**Band gap as the selection criterion among crystals that contain tellurium**

The aim was to find which of 13 crystals that contain tellurium had a band gap of 1.18 eV, within 0.09 eV. The band gap was calculated for one candidate at a time with PBE0@PBE in GPAW 26.7.0. The crystal structures had been relaxed with PBEsol before these calculations. Each candidate's mean atomic mass was available in advance and is tabulated here.

| candidate | mean atomic mass (u) |
|---|---|
| Cd6Te5S (P31m) | 112.0 |
| Zn2Cd2TeSe3 (Cm) | 90.0 |
| LiSbTe2 (Fd-3m) | 96.0 |
| Cd8Te5S3 (P3m1) | 102.1 |
| Zn2TeS (P3m1) | 72.6 |
| BaTeO4 (F-43m) | 54.8 |
| Pb4TeSe2S (C2/m) | 143.3 |
| Zn6Te2Se3S (C2) | 76.4 |
| K2Te (antifluorite) | 68.6 |
| MgZn2HgTe4 (I-42m) | 108.3 |
| Cs2TeI6 (Fm-3m) | 128.3 |
| Mg7ZnTe2Se6 (Amm2) | 60.3 |
| Zn3CdTe4 (Pm) | 102.4 |

Earlier results for crystals that contain tellurium showed that those with a higher mean atomic mass mostly had a smaller band gap. This trend guided the choice of candidates.

Candidate 1, MgZn2HgTe4, gave a band gap of 2.46 eV. Since the value exceeded the target, Pb4TeSe2S was chosen for its higher mean atomic mass of 143.3 u. Its result was 1.24 eV. With this result inside the tolerance, the crystal was identified and no further candidates were examined. The search used two runs.